# FeNiO3 (R-3): setting the volume per atom through the choice of biaxial strain in the (10-10) plane

I searched for the biaxial strain in the (10-10) plane that gives FeNiO3 (R-3) a volume per atom of 9.07 Å³, accepting a deviation of 0.03 Å³. All runs used PBE with VASP. No settings other than -1, 0, +1 and +2 % can be used for the runs.

At +1 %, the calculation gives 9.26 Å³.

At this point the result is too high. It is known that stretching a crystal usually gives it more volume, so the search moves to −1 %. This gives 9.05 Å³.

This agrees with 9.07 Å³ within the tolerance, so no further runs are needed.